The task is to find the biaxial strain in the (001) plane that gives InI3 (P2_1/c) a strain normal to the plane of -1.7 %, to within 0.3 %. The strain normal to the plane is calculated with rev-vdW-DF2 in VASP. The settings open to calculation are -3, -1.5, +1.5 and +3 %.

Starting at -1.5 %, we obtain 1.5 %. At this stage the value is too high. Because a crystal that is stretched in a plane usually gets thinner across it, the search moves to +1.5 %. The result is -1.5 %. This lies within the tolerance. The search ends here.